## Mean nearest-neighbour distance of NbN (WC type) tuned by biaxial strain in the (11-20) plane

Calculations with revPBE in VASP 6.6.1 were used to find the biaxial strain in the (11-20) plane that brought the mean nearest-neighbour distance of NbN (WC type) to 2.205 Å, within 0.003 Å. The runs were limited to -2, -1, 0, +1 and +2 %. No other settings were possible.

The series began at 0 %, with a result of 2.242 Å.

The value so far was too high. Since stretching a crystal usually moves its atoms apart, the next run used −1 %, on the side this pointed to, and gave 2.223 Å.

A straight line through the last two runs reached the target at about −1.9 %. The nearest available setting was −2 %, which gave 2.205 Å.

That met the target within the tolerance. The search was closed after three runs.

Each run described above is listed here in the order it was done.

| strain (%) | mean nearest-neighbour distance (Å) |
|---|---|
| 0 | 2.242 |
| −1 | 2.223 |
| −2 | 2.205 |